To find which of 13 crystals of space group P3m1 reaches a minimum optical phonon frequency of 94 cm⁻¹ within 5 cm⁻¹, the minimum optical phonon frequency is calculated for one candidate after another with PET-MAD-S 1.6+D3(BJ) in UPET. Previously calculated volume per atom for each candidate:

```
candidate  volume per atom (Å³)
AlInP2                     22.7
CuBiAsCl                   26.8
Al2SbAs                    25.8
Al2SbP                     24.5
Ga2InAs3                   24.3
ZrPI                       27.7
Sn3SeS5                    23.4
Ga4Te2SeS                  26.5
CuBiPCl                    25.5
CuBiSbCl                   29.2
Si3GeC4                    10.6
Al2GaP2N                   16.7
MgGeN2                     11.8
```

Trend from earlier results, limited to crystals of space group P3m1: larger volume per atom, mostly lower minimum optical phonon frequency. Candidates are picked accordingly.

1. The search starts with CuBiAsCl, which gives 35 cm⁻¹.
2. This is too low, so the next candidate has a smaller volume per atom: Al2GaP2N, with 16.7 Å³. It gives 92 cm⁻¹.

This is the crystal sought, and the search ends.